Target: a mean nearest-neighbour distance of 2.320 Å within 0.040 Å, among 11 crystals that contain silver. Each candidate was calculated individually with PBE using the unnamed code. The mean atomic mass of each candidate, known beforehand, is listed below.

| candidate | mean atomic mass (u) |
|---|---|
| Na6AgAuO4 (Cmmm) | 42.2 |
| Co2CuAg (P4mm) | 72.3 |
| AlAg6Sb (Pmm2) | 99.5 |
| KAgHN (R3m) | 40.5 |
| CsAgAuCl3 (Ama2) | 90.7 |
| Ag2CS3 (Cmc2_1) | 54.0 |
| AlAgSb4O12 (P2/m) | 45.2 |
| K3Ag3Bi2 (P-6m2) | 107.4 |
| Mg12In2CdAg (I4/mmm) | 46.3 |
| SrAg4PbO4 (C2) | 79.0 |
| CuAgAs2S2 (Pmn2_1) | 64.2 |

For crystals that contain silver, earlier results indicate that the mean nearest-neighbour distance tends to be larger when the mean atomic mass is higher. This was used to select the next candidate.

For Ag2CS3, the first candidate, the calculated mean nearest-neighbour distance is 1.985 Å. This is below the target, so a crystal with a higher mean atomic mass was chosen next: Co2CuAg, whose mean atomic mass is 72.3 u. It gives 2.499 Å. Connecting the last two results by a straight line gives a mean atomic mass of about 65.9 u for the target. The next candidate, CuAgAs2S2 (64.2 u), gives 2.325 Å. The result matches the target of 2.320 Å within the tolerance, so this is the crystal sought.